# Finding the right longitudinal speed of sound among crystals of three elements

Looking for a longitudinal speed of sound of 7.12 km/s within 0.20 km/s among 10 crystals of three elements, calculating one candidate at a time with SevenNet-0 in SevenNet.

The candidates with their known mean atomic mass:

| candidate | structure | mean atomic mass (u) |
|---|---|---|
| Ba3SiO | Pm-3m | 91 |
| Nd2CuS4 | I4/mmm | 69 |
| In2SbP | P3m1 | 96 |
| Nb2W2C3 | I4/mmm | 84 |
| Al5AsP4 | I-4m2 | 33 |
| Sn4AsP3 | Pm-3m | 80 |
| Zr3GeO8 | R-3m | 40 |
| NiCuPt2 | P-6m2 | 128 |
| GaInSb2 | F-43m | 107 |
| Al2In3P5 | Imm2 | 55 |

The choice is guided by earlier results for crystals of three elements, where a higher mean atomic mass mostly came with a lower longitudinal speed of sound.

First candidate: Al2In3P5, with a longitudinal speed of sound of 5.25 km/s.

Too low, so we chose Al5AsP4, with a lower mean atomic mass of 33 u. It gives 7.02 km/s.

That matches 7.12 km/s within the tolerance, so this is our crystal.